## Adjusting the biaxial strain in the (001) plane to reach a required volume per atom of Ga4SbAs2P (Pm)

At which biaxial strain in the (001) plane does the volume per atom of Ga4SbAs2P (Pm) come to 24.54 Å³, within 0.08 Å³? This was determined from GFN1-xTB calculations in tblite. Apart from -3.6, -2.4, -1.2 and 0 %, no settings are accessible to the runs.

A first calculation was made at -2.4 %, giving 24.02 Å³. The value so far is too low. Since stretching a crystal usually gives it more volume, the next run uses -1.2 %, which gives 24.37 Å³. The change was in the right direction but too small, so the next run was made further on, at 0 %. This gives 24.75 Å³. The closest result is 24.37 Å³, obtained with -1.2 %, and it is still outside the tolerance. The target of 24.54 Å³ lies between the results for -1.2 % and 0 %, which are neighbouring settings, so no further setting can be tried. Linear interpolation gives about -0.7 % as the point where the target would be reached.